Which of 10 films with (11-20) faces that contain phosphorus has an electron affinity of 3.65 eV, within 0.03 eV? Candidates are calculated one at a time with r2SCAN in VASP. The calculations used crystal structures relaxed with PBEsol. From earlier calculations, the band gap of each candidate is known. The values are given in the following table.

| candidate | crystal structure | film | band gap (eV) |
|---|---|---|---|
| In2PN(11-20) | R3m | 5.7 Å | 0.64 |
| Al4GaSb4P(11-20) | R3m | 8.5 Å | 0.97 |
| Al2AsP(11-20) | R3m | 11.8 Å | 1.40 |
| AlGa2In2P5(11-20) | R3m | 4.0 Å | 2.19 |
| AgBiPI(11-20) | R3m | 8.1 Å | 0.86 |
| RbTiPBr2(11-20) | P-6m2 | 8.4 Å | 0.29 |
| Al3In2P5(11-20) | R3m | 4.0 Å | 2.35 |
| HgP2(11-20) | P6_3/mmc | 4.9 Å | 1.17 |
| CaCuP(11-20) | P6_3/mmc | 4.0 Å | 1.12 |
| B3PN2(11-20) | P3m1 | 8.3 Å | 0.37 |

For films with (11-20) faces that contain phosphorus, earlier results indicate that the electron affinity is mostly smaller when the band gap is larger. This rule guided the next choice.

Starting with B3PN2(11-20), the calculated electron affinity is 4.31 eV. Because the result is too high, HgP2(11-20) is calculated next, as its band gap of 1.17 eV is larger. It gives 3.72 eV. Since the value is too high, the next candidate should have a larger band gap. Al2AsP(11-20) (1.40 eV) is chosen and gives 4.39 eV. This result for Al2AsP(11-20) does not follow the rule of thumb, as it is further from the target. Other factors besides band gap must matter. Because the result is too high, Al3In2P5(11-20) is calculated next, as its band gap of 2.35 eV is larger. It gives 3.64 eV. The search ends here, as this crystal fits the target. In total, four runs were made.